Here is the question. At which pressure does the mean nearest-neighbour distance of Li2TiGeO5 (P4/nmm) reach 1.799 Å, within 0.003 Å? We answer it with PBEsol calculations in Quantum ESPRESSO. The catch is that runs exist for 0, 5, 10 and 15 GPa and for nothing in between.

First try: 0 GPa. That gives 1.808 Å. Right now we are too high. From physics, pressure usually brings the atoms closer together. So the next run should use 10 GPa. That run gives 1.779 Å.

Use the last two points for a linear estimate. That gives about 3.1 GPa. The available setting nearest to it is 5 GPa, with 1.791 Å. We have bracketed 1.799 Å between 0 GPa and 5 GPa. There is no setting between these two. Neither result is close enough. The best we have is 5 GPa, at 1.791 Å. Interpolating linearly, the target would sit at about 2.6 GPa.